Search over biaxial strain in the (001) plane for SnS2 (I-42d). Target electronic permittivity: 5.105 within 0.009. Each run is a PBE calculation in the unnamed code. The choice is limited to -1.2, 0, +1.2 and +2.4 %. Runs at other settings are not possible.

The search starts at 0 %, which gives 5.215. Above target. With one point the trend is unknown, so +1.2 % is tried next. Result: 5.155. A straight line through the last two runs reaches the target at about +2.2 %. The nearest available setting is +2.4 %. It gives 5.102. This is close enough. The search is complete after three runs.

The runs described so far are collected in the table below, first to last.

| strain (%) | electronic relative permittivity |
|---|---|
| 0 | 5.215 |
| 1.2 | 5.155 |
| 2.4 | 5.102 |